From a set of 11 crystals that contain calcium, a crystal with an effective electron mass of 0.44 mₑ (tolerance 0.03 mₑ) is sought. The calculations are carried out with SCAN in VASP, for one candidate at a time. The calculations start from structures that had already been relaxed at the PBE level.

For each candidate, the band gap is available from earlier work and appears in the table below.

| candidate | structure | band gap (eV) |
|---|---|---|
| BaCaSn2O6 | P4mm | 1.24 |
| CaCO3 | Pnma | 5.37 |
| SrCaZr2O6 | Cmmm | 3.78 |
| BaCaSn2O6 | P4/mmm | 1.45 |
| BaCaHf2O6 | P4/mmm | 4.08 |
| CaMgSO | Pmmm | 0.90 |
| Ca3Zr2O7 | I4/mmm | 3.60 |
| Ca2Bi2O5 | P2_1/c | 2.22 |
| Ca2Mg4Bi3As | Cm | 0.67 |
| Ca2ZrHfO6 | P4mm | 4.07 |
| BaCaHf2O6 | P4mm | 3.91 |

The search is guided by earlier results for crystals that contain calcium: in these, a larger band gap is mostly accompanied by a larger effective electron mass.

Ca2Mg4Bi3As is taken as the starting candidate, and its effective electron mass is found to be 0.07 mₑ. Too low. The search turns to Ca2Bi2O5, whose band gap of 2.22 eV is larger, and finds 0.87 mₑ. The straight line defined by the last two results meets the target at a band gap of approximately 1.39 eV. The next calculation is therefore for BaCaSn2O6 (P4/mmm), whose band gap of 1.45 eV is the closest available, and it gives 0.19 mₑ. The search ends here without a match. Judging by the results obtained so far and by the rule that guided the search, the crystal sought should have a band gap between 1.45 eV and 2.22 eV, yet none of the candidates not yet computed falls within that interval. The closest value found was that of BaCaSn2O6 (P4/mmm), at 0.19 mₑ.